Identifying a crystal with a prescribed density among crystals that contain titanium

To find a crystal among 10 crystals that contain titanium whose density equals 4.768 g/cm³ within 0.100 g/cm³, we calculated the density candidate by candidate using MACE-MPA-0 in MACE.

The mean atomic mass of each candidate is already known and is listed in the following table.

```json
[
  {"candidate": "BaTiAlBO6", "structure": "R3", "mean atomic mass (u)": 31.90},
  {"candidate": "TiTaNbAl9", "structure": "Fmm2", "mean atomic mass (u)": 47.05},
  {"candidate": "LaTiSO2", "structure": "P4/mmm", "mean atomic mass (u)": 50.17},
  {"candidate": "HfTi2N3", "structure": "C2/c", "mean atomic mass (u)": 52.71},
  {"candidate": "TiFeBi2O6", "structure": "Amm2", "mean atomic mass (u)": 61.77},
  {"candidate": "ZrTiO2", "structure": "P321", "mean atomic mass (u)": 42.77},
  {"candidate": "TiAlRu2", "structure": "Heusler", "mean atomic mass (u)": 69.25},
  {"candidate": "Ti3Cu4", "structure": "I4/mmm", "mean atomic mass (u)": 56.83},
  {"candidate": "BaCaTi2O6", "structure": "P4mm", "mean atomic mass (u)": 36.91},
  {"candidate": "Ti3WO8", "structure": "Cmmm", "mean atomic mass (u)": 37.95}
]
```

Among crystals that contain titanium, earlier results indicate that a higher mean atomic mass is mostly accompanied by a higher density. This relation was used to select the next candidate.

For the first candidate, TiFeBi2O6, we obtain a density of 6.414 g/cm³. This is above the target, so we turned to a crystal with a lower mean atomic mass, namely TiTaNbAl9 (47.05 u), which gives 5.070 g/cm³. A straight line through the last two results puts the target at a mean atomic mass of about 43.74 u. Of those left, ZrTiO2 comes nearest (42.77 u), and it gives 6.025 g/cm³. The value for ZrTiO2 departs further from the target, against the expected trend, so the mean atomic mass evidently does not determine the outcome on its own. We nevertheless continued the search. As the value lies above the target, the search continued with BaTiAlBO6, which has a lower mean atomic mass of 31.90 u and gives 3.926 g/cm³. Going by a linear estimate through the last two results, the target lies at a mean atomic mass near 36.26 u. Among the remaining crystals, BaCaTi2O6 is closest with 36.91 u, and it gives 4.755 g/cm³. The crystal thus meets the target of 4.768 g/cm³ within the tolerance and is the one the search was aimed at.